This section asks which biaxial strain in the (001) plane gives PbSe (rock salt) a minimum direct gap of 0.76 eV, within 0.01 eV. Each run is an r2SCAN calculation in VASP. Runs can be carried out at -2, -1, 0, +1 and +2 % but not in between or beyond these settings.

At 0 %, the starting point, the result is 0.67 eV. The result lies below the target. To learn which way to go, we add a run at -1 %, which gives 0.61 eV.

That step led away from the target. Trying +1 %, on the opposite side, gives 0.72 eV. A linear estimate from the last two results puts the target near +1.7 %. We therefore run at +2 %, the closest available setting, and obtain 0.76 eV. With the result inside the tolerance around the target of 0.76 eV, the search is complete.